Using MACE with MACE-MPA-0, we search for the pressure that brings the change in volume per atom of LiScAg2Cl6 (Fm-3m) to −9.26 % within 0.40 %. Calculations are available only at 1.5, 3, 4.5 and 6 GPa.

At 1.5 GPa, the result is −3.89 %. The opening run at an extreme setting came out too high, which leaves settings on one side only. At 3 GPa, the value is −6.88 %. The linear estimate is about 4.2 GPa. Its nearest available setting, 4.5 GPa, returns −9.33 %. This meets the target of −9.26 % within tolerance, ending the search after three runs.